## Effect of biaxial strain in the (0001) plane on the mean nearest-neighbour distance of Si6SnPb (R3m)

Target: a mean nearest-neighbour distance of 2.483 Å for Si6SnPb (R3m), within 0.001 Å. Setting varied: biaxial strain in the (0001) plane. Method: GFN1-xTB in tblite. Keep in mind that the calculations are available at -1.5, -1, -0.5 and 0 % and at no other settings.

A first calculation at −1.5 % returns 2.468 Å. The current value is too low, and stretching a crystal usually moves its atoms apart. This points to −0.5 % as the next setting. The run gives 2.478 Å. The last two runs suggest, by a straight line, a setting of about 0.00 %. At 0 %, the closest available, the result is 2.483 Å. This falls inside the tolerance, so no further runs are needed. In total the search took three runs.